Task: set the pressure so that the volume per atom of YSc6InN8 (C2/m) is 11.460 Å³, within 0.030 Å³. Method: PBE. Program: Quantum ESPRESSO. Calculations can be done at 0, 3, 6, 9 and 12 GPa and at no other setting.

Start at 6 GPa. The run gives 11.753 Å³. The value so far is too high. Since pressure lowers the volume per atom, the next setting is 12 GPa. It gives 11.441 Å³. The result is close enough to the target. No further run is needed.